The question is which of 12 crystals of space group P2/m that contain oxygen reaches a volume per atom of 14.296 Å³, give or take 0.200 Å³. Each candidate gets its own SevenNet-0 calculation in SevenNet. For guidance, this is the known mean atomic mass of each candidate:

| candidate | mean atomic mass (u) |
|---|---|
| TiGe3O8 | 33 |
| HfGe3O8 | 44 |
| Cu4SiSnO8 | 38 |
| HfTiMo2O8 | 46 |
| TaSbO5 | 55 |
| ScInCu2O4 | 44 |
| Mg3CdO4 | 31 |
| Li2ScVO4 | 22 |
| Hf2SiGeO8 | 49 |
| ZrSi3O8 | 25 |
| ZrGe3O8 | 36 |
| Li2CoGeO4 | 26 |

Here's a helpful pattern: among crystals of space group P2/m that contain oxygen, the mean atomic mass and the volume per atom tend to rise together. A higher mean atomic mass mostly means a larger volume per atom.

Starting with Hf2SiGeO8, the result is 10.740 Å³. Too low. Next is TaSbO5, whose mean atomic mass is higher at 55 u, and it gives 14.200 Å³. This crystal fits, and the search ends after two runs.